Screening crystals of space group I-4m2 by maximum zone-centre phonon frequency without LO shift

To identify which of 11 crystals of space group I-4m2 has a maximum zone-centre phonon frequency without LO shift of 252 cm⁻¹ within 20 cm⁻¹, we calculate the candidates one at a time with PET-OMat-S in UPET. Earlier calculations report the mean nearest-neighbour distance of all candidates, and the table below summarises these values.

```
candidate	mean nearest-neighbour distance (Å)
GeSb2Te2Se2	2.90
In2BAsP2	2.36
TiGa2Ag	2.75
Al2InAsP2	2.44
Zn4CdSe3S2	2.44
AlIn2Sb2P	2.66
Sc2GeSe4	2.69
Si4Ge2SnC3	2.08
CaMgTa2N4	2.21
Ba2TiMnSb4	3.06
GaIn2As3	2.60
```

We rely on earlier results for crystals of space group I-4m2, in which a larger mean nearest-neighbour distance mostly accompanies a lower maximum zone-centre phonon frequency without LO shift, to select among the candidates. We start with AlIn2Sb2P, whose maximum zone-centre phonon frequency without LO shift comes out at 313 cm⁻¹. Since the result is too high, the next candidate has a larger mean nearest-neighbour distance. For TiGa2Ag (2.75 Å), we obtain 227 cm⁻¹. A linear estimate from the last two points suggests a mean nearest-neighbour distance near 2.72 Å. The closest remaining candidate is Sc2GeSe4, at 2.69 Å, giving 252 cm⁻¹. With this result, the search finds the crystal that matches the target of 252 cm⁻¹.